Finding the shear strain between [1-100] and [11-20] that gives Cd3TeSe2 (P3m1) the wanted minimum direct gap

Using r2SCAN+D4 in VASP 6.6.1, I search for the shear strain between [1-100] and [11-20] at which the minimum direct gap of Cd3TeSe2 (P3m1) equals 0.39 eV, within 0.01 eV. All structures come from an earlier relaxation with PBE. The settings at which I am able to carry out runs are 0, +1.2, +2.4 and +3.6 %.

I begin at 0 %, which gives 0.49 eV. Since I began at an extreme setting and the value was too high, every remaining candidate lies on one side of it. I therefore move to +2.4 % and obtain 0.42 eV.

From the last two runs, a straight line suggests about +3.4 %. I take +3.6 %, the nearest available setting, which gives 0.39 eV. With this I have reached 0.39 eV within the tolerance, after three runs in all.